This search looks for the strain along [11-20] under uniaxial stress that gives Al4Se3S (P3m1) a minimum direct gap of 2.27 eV, to within 0.01 eV. Each run is a PBE+D3(BJ) calculation in CP2K. Runs can be made at -1, -0.5, 0, +0.5 and +1 % only.

At -0.5 %, the first result is 2.23 eV.

This is too low. One run does not show which way to go. A second run is made at 0 %. It gives 2.19 eV.

By a linear estimate, the target lies at about -1.00 %. The run is made at -1 %, the nearest possible setting. It yields 2.27 eV.

The value is within the tolerance of the target, so the search stopped.

The runs are collected in the table below. They are listed in the order in which they were carried out.

| strain (%) | minimum direct gap (eV) |
|---|---|
| -0.5 | 2.23 |
| 0 | 2.19 |
| -1 | 2.27 |